The task was to identify which of 10 crystals of space group C2/m has a density of 9.116 g/cm³ within 0.200 g/cm³. The density was computed successively for individual candidates with PET-OMat-S in UPET 0.3.1. The candidates and their previously known mean atomic mass are as follows.

| candidate | mean atomic mass (u) |
|---|---|
| TiIn6W | 115.1 |
| Hf3Co4Ni2Si6 | 70.5 |
| NaLiTi2O4 | 23.7 |
| SnO | 67.4 |
| VMo3N2 | 61.1 |
| Ag4TeSe2S3 | 81.3 |
| Ti3Al2N5 | 26.8 |
| Ti3Te4 | 93.4 |
| Be3Cu | 22.6 |
| TiO2 | 26.6 |

Earlier results establish a tendency within crystals of space group C2/m: those with a higher mean atomic mass mostly have a higher density. The candidates were chosen with this in mind. For SnO, the first candidate, the calculation yields 5.993 g/cm³. Since the result is too low, TiIn6W, whose mean atomic mass is higher at 115.1 u, was calculated next, giving 9.054 g/cm³. With the tolerance met, this crystal is identified as the one sought.